**Finding the strain along [001] under uniaxial stress at which La2Sn2O7 (Fd-3m) reaches a target effective hole mass**

The question addressed here is which strain along [001] under uniaxial stress brings the effective hole mass of La2Sn2O7 (Fd-3m) to 0.974 mₑ, to within 0.004 mₑ, and it is answered by a series of PBEsol calculations with the unnamed code. Runs are available at -3, -2, -1 and 0 % and at no other setting.

Starting at 0 %, we obtain 1.057 mₑ. With the first run placed at the outermost setting and its result above the target, every remaining candidate lies on one side. The next step is -2 %, and it gives 0.995 mₑ. The linear estimate from the last two runs places the target at roughly -2.7 %, so the next run is made at -3 %, the nearest setting available. It gives 0.975 mₑ. The target of 0.974 mₑ is thus met within the tolerance, which concludes the search.